**Finding the biaxial strain in the (001) plane that gives Ti5SnN6 (C2/m) the wanted density of states near the Fermi level**

This entry tracks the search for the biaxial strain in the (001) plane that brings the density of states near the Fermi level of Ti5SnN6 (C2/m) to 0.465 states/eV per atom, within 0.005 states/eV per atom, using PBE calculations in the unnamed plane-wave code. The available runs cover 0, +1.5, +3 and +4.5 %, and nothing in between or beyond.

We start at +3 %, which gives 0.526 states/eV per atom.

The target is lower than that, but one point isn't enough to know which way to go. A run at 0 % gives 0.462 states/eV per atom. That is within the tolerance, so the search stops here.